# The formation energy of crystals of space group C2/c: a search for a wanted value

Which of these 10 crystals of space group C2/c has a formation energy of −0.68 eV/atom, within 0.06 eV/atom? To find out, we calculate the formation energy candidate by candidate, with PBE in Quantum ESPRESSO. Each candidate comes with a known mean atomic mass, listed here.

<table>
<tr><th>candidate</th><th>mean atomic mass (u)</th></tr>
<tr><td>NbAg3O4</td><td>60.1</td></tr>
<tr><td>Li2CrO3</td><td>19.0</td></tr>
<tr><td>Li2CO3</td><td>12.3</td></tr>
<tr><td>MgH2SeO5</td><td>20.6</td></tr>
<tr><td>TaNbH2O6</td><td>37.2</td></tr>
<tr><td>Ta3NbC4</td><td>85.5</td></tr>
<tr><td>TaBiSe4</td><td>117.6</td></tr>
<tr><td>ScInN2</td><td>46.9</td></tr>
<tr><td>ZrTaNbN3</td><td>67.9</td></tr>
<tr><td>Sc2GaN3</td><td>33.6</td></tr>
</table>

The choice is guided by what earlier results show for crystals of space group C2/c. Within this group, a higher mean atomic mass mostly comes with a higher formation energy. For ScInN2, the first crystal we calculate, the formation energy is −0.76 eV/atom. The result is below the target. We therefore choose a candidate with a higher mean atomic mass, namely ZrTaNbN3 at 67.9 u, and obtain −1.23 eV/atom. With ZrTaNbN3, the value moved away from the target rather than towards it. The mean atomic mass alone does not settle the question, so the search continues. Since the value is too low, the next candidate should have a higher mean atomic mass. We take Ta3NbC4, with 85.5 u, which gives −0.65 eV/atom. That matches the target of −0.68 eV/atom, so this is the crystal we wanted, and the search is complete after three runs.